The aim was to find the number of layers that brings the ionisation energy of MoTe2 (P6_3/mmc) to 4.93 eV, within a tolerance of 0.01 eV, on the basis of LDA calculations carried out in CP2K. Prior to these calculations, all structures were relaxed with rev-vdW-DF2. Runs can be carried out only at 1, 2, 3 and 4 layers, with no intermediate settings.

The search starts at 2 layers with a result of 5.01 eV. As the value exceeds the target and one run alone gives no indication of direction, we tried 3 layers next and obtained 4.96 eV. Moving in the same direction to 4 layers, since the last step had not gone far enough, we find 4.93 eV. Since this is within the tolerance, the search is complete after three runs.